Selecting a candidate by maximum zone-centre phonon frequency without LO shift from elemental crystals

Using VASP 6.6.1 with PBE, 11 elemental crystals are screened one at a time for a maximum zone-centre phonon frequency without LO shift of 111.3 cm⁻¹, within 20.0 cm⁻¹. For each candidate, the mean nearest-neighbour distance is already known from earlier calculations:

```
candidate,structure,mean nearest-neighbour distance (Å)
Co,hcp,2.4748
Ge,diamond,2.4932
C,diamond,1.5474
Bi,R-3m,3.1082
Be,hcp,2.2114
Pd,hcp,2.7696
Ta,hcp,2.9032
Sn,hcp,3.3586
Pt,hcp,2.7614
S,P3_221,2.0713
Au,P6_3/mmc,2.9127
```

As earlier results for elemental crystals show, a larger mean nearest-neighbour distance usually means a lower maximum zone-centre phonon frequency without LO shift. Candidates are chosen with this in mind.

First up is Ta, at 184.6 cm⁻¹.

With the result too high, the search moves to Au, whose mean nearest-neighbour distance is 2.9127 Å, a larger value. It yields 131.0 cm⁻¹.

Target of 111.3 cm⁻¹ met. This crystal is the one the search was after.